The question is at which share of Bi replaced by As the lattice parameter a of AlGaBiSb (R3m) comes to 7.31 Å, within 0.02 Å. It was answered by calculations with PBE using GPAW. Calculations can be performed only at the following settings: 0, 33.3, 66.7 and 100 %.

The first run, at 0 %, gave 7.74 Å. With the first run placed at the end of the range and its value found to be too high, the settings on one side were excluded. The calculation at 33.3 % followed and gave 7.59 Å. A straight line through the last two runs reaches the target at about 95 %. The nearest available setting, 100 %, gave 7.31 Å. The target of 7.31 Å was thus met within the tolerance, and no further runs were made.